For HfSeS (P-3m1), the question is which biaxial strain in the (0001) plane gives a volume per atom of 22.4 Å³, within 0.1 Å³. Calculations with LDA, run in GPAW 26.7.0, are used to answer it. For this question, results exist at -1.5, 0, +1.5 and +3 % only.

We begin at 0 %, where the calculation gives 21.9 Å³. Because stretching a crystal usually gives it more volume, a result that is too low tells us which side to search on. The next run uses +3 % and gives 23.0 Å³.

Drawing a straight line through the last two points gives about +1.4 % for the target. The nearest setting we can use is +1.5 %. It gives 22.4 Å³. This is within the tolerance, so the search ends here.